The target is a density of 3.65 g/cm³ for Si11Sn (C222), with a tolerance of 0.01 g/cm³. The biaxial strain in the (001) plane is varied, and each setting is calculated with PBEsol in VASP 6.6.1. Only the values -1.5, -0.75, 0, +0.75 and +1.5 % can be sampled in the calculations.

The starting point is 0 %. It gives 3.69 g/cm³. The value so far is too high. We know that stretching a crystal usually lowers its density. The next run therefore used +0.75 %. It gave 3.65 g/cm³. This is within the tolerance of the target. The search ends here.